The question is at which biaxial strain in the (001) plane the minimum direct gap of GaAl3N4 (Pm-3m) reaches 2.784 eV, within 0.020 eV. Calculations with LAK in VASP answer it. Runs are available only at 0, +0.75, +1.5 and +2.25 %.

Run one is at 0 % and gives 3.127 eV. The starting setting was the most extreme one available. Its value exceeded the target. Settings on the far side do not exist, so the search moved the other way. With +0.75 %, the value is 3.010 eV. A straight line through the last two results meets the target near +2.20 %. The run at +2.25 % gives 2.782 eV. This is within the tolerance of the target, so the search stops.

The table below lists all runs described above, in the order in which they were made.

```json
[
  {"strain (%)": 0, "minimum direct gap (eV)": 3.127},
  {"strain (%)": 0.75, "minimum direct gap (eV)": 3.010},
  {"strain (%)": 2.25, "minimum direct gap (eV)": 2.782}
]
```